## Finding the pressure that sets the density of SiGe (P-6m2)

We look for the pressure at which SiGe (P-6m2) has a density of 3.88 g/cm³. A deviation of up to 0.01 g/cm³ is accepted. Each run is a PBE calculation with VASP. Runs can be done at 0, 0.5, 1, 1.5 and 2 GPa and nowhere else. Any answer has to come from one of these settings.

Starting point: 0 GPa. This gives 3.81 g/cm³.

The last result is too low. The relevant physics is that pressure raises the density. 0.5 GPa lies on the side this suggests. Its result is 3.83 g/cm³.

Right direction, too short a step. A run at 1.5 GPa gives 3.88 g/cm³.

That is within the tolerance of the target. The search ends here.